## Matching a set band gap within crystals of two elements

To find which of 11 crystals of two elements reaches a band gap of 3.421 eV within 0.400 eV, the band gap is calculated for one candidate after another with DSH in VASP 6.6.1. The crystal structures had been relaxed beforehand with HSE06+D3.

Known values of mean atomic mass for the candidates:

| candidate | structure | mean atomic mass (u) |
|---|---|---|
| HgO | Pnma | 108.29 |
| BaO | rock salt | 76.66 |
| SiS2 | CdI2 type | 30.74 |
| CF4 | C2/c | 17.60 |
| CS2 | Cmce | 25.38 |
| MoSe2 | P6_3/mmc | 84.63 |
| RuO4 | C2/c | 33.01 |
| HgSe | Pnma | 139.78 |
| PbO | Pbcm | 111.60 |
| CO2 | rutile | 14.67 |
| HgS | Pnma | 116.33 |

Among crystals of two elements, a higher mean atomic mass mostly goes with a smaller band gap, according to earlier results. The search uses this.

1. For RuO4, the first candidate, the band gap comes out as 5.709 eV.
2. This is too high, so the next candidate has a higher mean atomic mass: BaO, with 76.66 u. It gives 4.443 eV.
3. The straight line through the last two results reaches the target at a mean atomic mass of about 111.90 u, and PbO (111.60 u) is closest among those left. It gives 3.540 eV.

It matches the target of 3.421 eV. Search complete after three runs.